Which of 8 crystals that contain boron has a Young's modulus of 155 GPa, within 3 GPa? The Young's modulus is calculated for one candidate at a time with PET-MAD-S 1.6 in UPET 0.3.1. Earlier calculations give the formation energy of every candidate, as set out in the following table.

```
candidate          formation energy (eV/atom)
Al3B2Sb3As2 (R3m)                        0.06
Ga4B2Sb5P (P1)                           0.00
InB5Sb4As2 (P3m1)                        0.24
VGe2B (P3m1)                             0.40
Al2B4P5N (Cm)                           −0.45
Ag2B (rutile)                            0.79
Al2InBAs4 (R3m)                         −0.22
Al3B2As2P3 (R3m)                        −0.31
```

Earlier results for crystals that contain boron show that those with a higher formation energy mostly have a lower Young's modulus. This guides the choice of candidate. The first calculation, for Al2InBAs4, yields 97 GPa. With the result below the target, Al2B4P5N follows, having a formation energy of −0.45 eV/atom, which is lower. Its result is 273 GPa. Drawing a straight line through the two latest results gives a formation energy of roughly −0.30 eV/atom. Al3B2As2P3, with −0.31 eV/atom, is nearest among those remaining and returns 156 GPa. The result falls within the tolerance of the target, so this is the crystal being sought.